Out of 14 crystals of space group P6_3mc, which one has an elastic constant C33 of 569.28 GPa, within 20.00 GPa? We calculate elastic constant C33 one candidate at a time with r2SCAN in VASP 6.6.1.

Let's start from what we have: the volume per atom of every candidate, known from earlier calculations.

| candidate | volume per atom (Å³) |
|---|---|
| SnC | 16.1 |
| KSnP | 29.6 |
| Si2PbC3 | 12.8 |
| SiSnC2 | 13.2 |
| Ga4SbN3 | 15.0 |
| SiC | 10.3 |
| MgS | 22.6 |
| AlGaInN3 | 12.4 |
| KSnAs | 31.7 |
| Si2GeC3 | 10.8 |
| SiGe | 21.3 |
| KSnSb | 36.9 |
| MgCd2Te3 | 34.8 |
| SiSn | 27.2 |

Here's a helpful pattern: among crystals of space group P6_3mc, the volume per atom and the elastic constant C33 tend to move in opposite directions. A larger volume per atom mostly means a lower elastic constant C33. Our first calculation is for SiSnC2, and it gives 433.54 GPa. Since the result is below the target, we pick SiC with its smaller volume per atom of 10.3 Å³. That gives 578.73 GPa. So the search stops here: this crystal is the one, found after two runs.